## Share of In replaced by Sc as a control of the lattice parameter b in In2O3 (C2/m)

The aim is the share of In replaced by Sc that brings the lattice parameter b of In2O3 (C2/m) to 3.2978 Å within 0.0060 Å. The calculations use SevenNet-0 in SevenNet 0.13.0. Calculations are available only at 0, 33.3, 66.7, 83.3 and 100 %.

The calculation at 83.3 %, the starting point, gives 3.2202 Å. This is below the target, and a single run does not show which way to move, so a second run is made at 100 %. It gives 3.2170 Å. We reverse direction to 66.7 %, since the previous step led away from the target. This gives 3.2373 Å. Since the last step approached the target without reaching it, we go further, to 33.3 %, and obtain 3.2966 Å. With this, the search for 3.2978 Å is complete after four runs.

For reference, the table gives all runs in the sequence in which they were performed.

| share replaced (%) | b (Å) |
|---|---|
| 83.3 | 3.2202 |
| 100 | 3.2170 |
| 66.7 | 3.2373 |
| 33.3 | 3.2966 |